Task: find the pressure at which ThRh2 (P6_3/mmc) has a change in volume per atom of -2.663 % (tolerance 0.100 %). Calculations are run with r2SCAN in the unnamed code. The available settings are limited to 1.5, 3, 4.5 and 6 GPa.

Run 1, at 1.5 GPa: -0.945 %. With the first value too high and the first setting already at the edge of the range, all remaining candidates lie on one side. The run at 3 GPa followed, giving -1.841 %. The last two runs, joined by a straight line, put the target near 4.4 GPa. At 4.5 GPa, the nearest available setting, -2.695 % is obtained. The value is within the tolerance, and the search was stopped here, after three runs.

A record of all runs, in chronological order, is given below.

| pressure (GPa) | change in volume (%) |
|---|---|
| 1.5 | -0.945 |
| 3 | -1.841 |
| 4.5 | -2.695 |